Searching crystals of three elements for a target band gap

Which of 12 crystals of three elements has a band gap of 0.47 eV, within 0.10 eV? The band gap is calculated with HSE06 in VASP, one candidate at a time. The crystal structures were relaxed beforehand with r2SCAN. Known for all candidates is the mean atomic mass, listed here:

| candidate | mean atomic mass (u) |
|---|---|
| Y2Si2S7 (C2/m) | 41.7 |
| In2AsP (Imm2) | 83.9 |
| BaWSe4 (I4_1/a) | 106.2 |
| Ga8Sb7P (F-43m) | 90.1 |
| Ga3AsP2 (I-4m2) | 57.7 |
| SrFeO2 (P4/mmm) | 43.9 |
| CdPbO3 (R-3c) | 73.5 |
| Nb6InSn (Pm-3) | 98.9 |
| In3As2N (Imm2) | 84.7 |
| BaMg2As2 (I4/mmm) | 67.2 |
| Al3InN4 (Amm2) | 31.5 |
| Si10GePb (Cm) | 46.7 |

Among crystals of three elements, a higher mean atomic mass mostly goes with a smaller band gap, according to earlier results. The choice of candidate follows this.

The first calculation, for BaMg2As2, gives 1.13 eV. Too high, so the search moves to a higher mean atomic mass. In3As2N, at 84.7 u, gives 0.00 eV. Linear estimate from the last two results: a mean atomic mass of about 77.4 u. The closest remaining candidate is CdPbO3, at 73.5 u, giving 0.45 eV. This crystal meets the target within the tolerance, which ends the search.